The density of Fe2Ni5 (C2/m) is to reach 8.57 g/cm³ within 0.01 g/cm³. The biaxial strain in the (001) plane needed is found by calculations with SevenNet-l3i5 in SevenNet 0.13.0. Calculations can be run at 0, +1.5, +3 and +4.5 % and at no other settings.

Starting at 0 %, the result is 8.75 g/cm³. As stretching a crystal usually lowers its density, a value that is too high points to +3 %. That run gives 8.57 g/cm³. The search is complete after two runs, as this result lies within tolerance.